Which of 12 crystals of space group R-3m reaches an effective electron mass of 1.80 mₑ, within 0.07 mₑ? Each candidate is calculated in turn with mBJ in VASP. The geometries come from an earlier relaxation with r2SCAN. Earlier calculations supply the minimum direct gap of the candidates, which the table below collects.

| candidate | minimum direct gap (eV) |
|---|---|
| Cs2LiInCl6 | 4.8 |
| Si5PbN8 | 2.1 |
| InAg7O4 | 1.1 |
| LiN3 | 5.1 |
| Ga4Cl7 | 3.7 |
| CuAg7O4 | 0.6 |
| NaCoO2 | 4.1 |
| LiAg7O4 | 0.9 |
| Na4HgAs2 | 1.8 |
| KN3 | 6.0 |
| NaAg7O4 | 1.1 |
| NaN3 | 5.7 |

In crystals of space group R-3m, as earlier results show, the effective electron mass mostly rises with the minimum direct gap, being larger where the minimum direct gap is larger, and the choice follows this.

Starting with CuAg7O4, the result is 1.25 mₑ. The result is too low, which points to a larger minimum direct gap. The next candidate is therefore Si5PbN8, with a minimum direct gap of 2.1 eV, and it gives 0.33 mₑ. For Si5PbN8, the result departs from the target despite the rule of thumb. The minimum direct gap is evidently not the only factor, and the search proceeds. Since the result is too low, KN3 is taken next, with its larger minimum direct gap of 6.0 eV. It gives 1.83 mₑ. The search ends with KN3, whose value of 1.83 mₑ meets the target, after three runs.